Which of these 13 crystals of space group I4/mmm that contain oxygen has a minimum direct gap of 2.7 eV, to within 0.1 eV? We work through them one at a time with PBE in Quantum ESPRESSO 7.5.

For each candidate, the volume per atom is known from earlier calculations and is given in the following table.

| candidate | volume per atom (Å³) |
|---|---|
| Sc2SeO2 | 15.0 |
| SiPb2O4 | 13.4 |
| Ca4Sb2O | 25.8 |
| Sr3Zr2O7 | 15.2 |
| Ca2SiO4 | 10.8 |
| Cs2HgO2 | 29.9 |
| Sr2SnO4 | 15.3 |
| Sr2TiO4 | 13.8 |
| Li2MgTa2O7 | 11.9 |
| Mg4ZnO5 | 9.7 |
| BaO2 | 17.2 |
| Zr2HfO6 | 11.1 |
| Ca4ZnO5 | 13.3 |

Earlier results for crystals of space group I4/mmm that contain oxygen show that those with a larger volume per atom mostly have a smaller minimum direct gap. We use this to guide the choice among the candidates.

First up is SiPb2O4, with a result of 2.1 eV. Too low. The next candidate is Mg4ZnO5, with a smaller volume per atom of 9.7 Å³, and it gives 3.5 eV. A linear estimate from the last two results points to a volume per atom of about 11.8 Å³. The closest remaining candidate is Li2MgTa2O7, at 11.9 Å³. It gives 2.8 eV. The result lies within the tolerance, so this crystal is the one we wanted.